Tuning the density of Si (diamond) by share of Si replaced by Ge

This search finds the share of Si replaced by Ge that brings the density of Si (diamond) to 2.2 g/cm³, with a tolerance of 0.1 g/cm³. All runs were done with WC in SIESTA 5.4.2. Only the settings 0, 12.5, 50, 75 and 100 % can be used here, so any value in between has to be judged from these runs.

We start at 12.5 %. This gives 2.7 g/cm³. That is too high, and a single run does not tell us which way to move. A second run at 50 % gives 3.8 g/cm³. The value moved away from the target, so we reverse and try 0 %. The result is 2.3 g/cm³. That result is close enough to the target, and the search ends.